# Among crystals that contain niobium, one with the right formation energy

To find which of 10 crystals that contain niobium reaches a formation energy of -1.021 eV/atom, to within 0.020 eV/atom, the candidates go through rVV10 calculations in the unnamed code one at a time. Earlier calculations supply one number per candidate, the mean nearest-neighbour distance:

| candidate | structure | mean nearest-neighbour distance (Å) |
|---|---|---|
| Ta2NbWTe3Se2S3 | P3m1 | 2.618 |
| Nb2W2MoS10 | Cm | 2.445 |
| NbSn3S8 | P-3m1 | 2.562 |
| NbWS4 | P-6m2 | 2.471 |
| NbSn2BiO6 | Pmm2 | 2.078 |
| NbSbS4 | P-6m2 | 2.607 |
| NbMoSe2S2 | Pm | 2.497 |
| Nb3SnS8 | P-3m1 | 2.517 |
| NbSbTe4 | P-6m2 | 2.970 |
| NbPtSe4 | P2/m | 2.600 |

A pattern from earlier results for crystals that contain niobium helps here: those whose mean nearest-neighbour distance is larger mostly have a formation energy that is higher.

Calculated first, Ta2NbWTe3Se2S3 yields a formation energy of -0.614 eV/atom. The result lies above the target. We move to a crystal with a smaller mean nearest-neighbour distance, Nb2W2MoS10 (2.445 Å), and get -1.021 eV/atom. That is close enough to the target to end the search, after two runs, with this crystal.